## Search among crystals that contain antimony for a target Debye temperature

Target: a Debye temperature of 267 K (within 7 K) among 13 crystals that contain antimony. Candidates are calculated one at a time with PET-OMat-S using UPET. For each candidate, the mean nearest-neighbour distance is known from earlier calculations:

| candidate | structure | mean nearest-neighbour distance (Å) |
|---|---|---|
| RuSbAs | Pmn2_1 | 2.54 |
| Al3GaSb4 | Amm2 | 2.69 |
| AlIn2Sb3 | I-4m2 | 2.79 |
| Li6CoSb2 | P-62m | 2.77 |
| Ga6Sb5P | Pmm2 | 2.59 |
| In4BiSbP2 | Pmm2 | 2.70 |
| Al4Ga2SbAs5 | P3m1 | 2.50 |
| GaIn3Sb2As2 | Pmm2 | 2.69 |
| Al3GaIn2Sb5As | Cm | 2.66 |
| AlCdSbS | R3m | 2.48 |
| Al6Sb2As3P | C2 | 2.50 |
| Co2SbAsS2 | P2_1 | 2.34 |
| In2SbP | R-3m | 2.86 |

Earlier results for crystals that contain antimony show that those with a larger mean nearest-neighbour distance mostly have a lower Debye temperature. This trend guides the choice of candidates, and it applies only to crystals that contain antimony. A first calculation for AlIn2Sb3 yields 205 K. The result falls short of the target. Next is Al3GaIn2Sb5As, whose mean nearest-neighbour distance is smaller at 2.66 Å, and it gives 242 K. Linear estimate: a mean nearest-neighbour distance of about 2.57 Å. The nearest remaining candidate, Ga6Sb5P (2.59 Å), gives 261 K. This matches the target of 267 K within the tolerance, so the crystal is the one looked for.